# The pressure at which HgCdTe2 (P3m1) reaches a chosen mean nearest-neighbour distance

The question is which pressure gives HgCdTe2 (P3m1) a mean nearest-neighbour distance of 2.798 Å, to within 0.004 Å, and it is answered by Stillinger-Weber calculations in LAMMPS 22 Jul 2025. Calculations are available only at 0, 1, 2 and 4 GPa, so the answer has to be chosen from among these settings.

The first run, at 2 GPa, gives 2.759 Å. We know that pressure usually brings the atoms closer together. With the value so far too low, this tells us to continue with 0 GPa, and that run yields 2.799 Å. With 2.799 Å at 0 GPa, the target of 2.798 Å is met, and the search ends after two runs. Interpolating between the runs, we estimate that a value of exactly 2.798 Å would lie at about 0.05 GPa.